Search over the strain along [11-20] under uniaxial stress for a target minimum direct gap of LiTiSnBiO6 (R3)

Using PBEsol in the unnamed plane-wave code, we searched for the strain along [11-20] under uniaxial stress at which the minimum direct gap of LiTiSnBiO6 (R3) came to 2.360 eV, within 0.008 eV. We were able to run the calculations at 0, +0.75, +1.5 and +2.25 % and at no other settings.

The first setting tried was 0 %, and the result was 2.285 eV. The value from the first run was too low, and that run had been made at one end of the range of settings. This left only settings on one side, and of these +0.75 % was run next, giving 2.287 eV. The last step had not gone far enough, although the direction was correct. The next run, at +2.25 %, gave 2.375 eV. The target was enclosed by the runs at +0.75 % and +2.25 %. A run at +1.5 %, between them, gave 2.337 eV. The search ended without a suitable setting. The target of 2.360 eV lay between the results for +1.5 % and +2.25 %, which are neighbouring settings, but neither result was within the tolerance. The closer one was +2.25 %, with 2.375 eV, and a straight line between the two results reached the target at about +1.95 %.

For reference, the runs from this section were collected in the following table in the order they were made.

```
strain (%)  minimum direct gap (eV)
0                             2.285
0.75                          2.287
2.25                          2.375
1.5                           2.337
```